For NbAlO4 (C2/m), I searched for the strain along [010] under uniaxial stress that gives a minimum direct gap of 4.16 eV within 0.01 eV, using calculations with r2SCAN+rVV10 in VASP. All structures were taken from an earlier relaxation with r2SCAN. Runs were possible only at -1.6, -0.8, 0, +0.8 and +1.6 %, so I had to choose from these values.

For a starting point I chose 0 %. This gave 4.19 eV.

Since the result was too high and a single run did not show the direction, I ran a second calculation at +0.8 %, which gave 4.16 eV.

The result is within the tolerance, which ended the search after two runs.